Finding the biaxial strain in the (110) plane that gives EuAu2Sn (Heusler) a target strain normal to the plane

At which biaxial strain in the (110) plane does the strain normal to the plane of EuAu2Sn (Heusler) reach -3.0 %, within 0.3 %? Calculations with PBEsol in the unnamed plane-wave code answer this. Calculations can be run at -2.4, -1.2, +1.2 and +2.4 % and at no other settings.

At -2.4 %, the first calculation gives 3.0 %.

So far the value is too high. Given that a crystal that is stretched in a plane usually gets thinner across it, +1.2 % is run next and produces -1.4 %.

From a straight line through the last two results, the target lies near +2.5 %. At +2.4 %, the closest available setting, the result is -2.8 %.

That is close enough to -3.0 %, and no further runs are made.